Using GPAW 26.7.0 and HSE06@PBE, the minimum direct gap is calculated for candidates from a set of 11 crystals that contain molybdenum, one at a time, until a value within 0.1 eV of 4.4 eV is found. The geometries are those obtained from an earlier relaxation with PBEsol.

The mean atomic mass of each candidate is already known and is listed below.

| candidate | structure | mean atomic mass (u) |
|---|---|---|
| HfAg2MoO6 | R-3 | 59 |
| WMoO6 | P4/n | 47 |
| Sr2MoPbO6 | Fm-3m | 57 |
| BaMoSe4 | I4_1/a | 92 |
| ZrMoO5 | I4mm | 38 |
| CaMoSnO6 | P312 | 39 |
| BaMoS4 | I4_1/a | 60 |
| Li2MoGeO6 | R-3 | 28 |
| MgZnMo2O8 | P2 | 34 |
| CsLiMoO4 | Cm | 43 |
| Li2HfMoO6 | R3 | 38 |

For crystals that contain molybdenum, earlier results indicate that mean atomic mass and minimum direct gap mostly move in opposite directions: a higher mean atomic mass goes with a smaller minimum direct gap. This relation is used to select candidates.

1. For Sr2MoPbO6, the first crystal calculated, the minimum direct gap comes out as 1.6 eV.
2. To raise the result, Li2MoGeO6 is chosen, whose mean atomic mass is lower (28 u). Its value is 4.4 eV.

Li2MoGeO6 meets the target with 4.4 eV. The search required two runs.